To find which of 8 films with (11-20) faces has a maximum atomic spin moment of 1.6 μB within 0.1 μB, I calculated the maximum atomic spin moment for one candidate at a time with PBE in SIESTA.

Earlier calculations give the following mean nearest-neighbour distances for the candidates:

| candidate | crystal structure | film | mean nearest-neighbour distance (Å) |
|---|---|---|---|
| NiAg(11-20) | WC type | 6.8 Å | 2.502 |
| FeNi(11-20) | WC type | 6.2 Å | 2.442 |
| VSe(11-20) | – | 7 Å, Se at the surface | 2.531 |
| KCrS2(11-20) | R-3m | 5.4 Å | 2.508 |
| AlCoNi(11-20) | P3m1 | 5.2 Å | 2.399 |
| CdNiSe2(11-20) | R3m | 4.1 Å | 2.389 |
| V2SeS(11-20) | – | 7 Å, S at the surface | 2.427 |
| V2PSe(11-20) | – | 7 Å, P at the surface | 2.403 |

Among films with (11-20) faces, a larger mean nearest-neighbour distance has mostly gone together with a larger maximum atomic spin moment in earlier results, and we can use that to pick candidates.

The first candidate is V2SeS(11-20), and its maximum atomic spin moment comes out at 2.3 μB. To bring the value down, the next candidate needs a smaller mean nearest-neighbour distance. That is CdNiSe2(11-20), with 2.389 Å, which gives 0.6 μB. A linear estimate from the last two results suggests a mean nearest-neighbour distance of about 2.411 Å. Among those left, V2PSe(11-20) is closest with 2.403 Å. Its result is 1.9 μB. Drawing a straight line through the last two points, the target sits near a mean nearest-neighbour distance of 2.400 Å. The closest remaining crystal is AlCoNi(11-20), at 2.399 Å, which gives 1.6 μB. So this crystal is the one, found after four runs.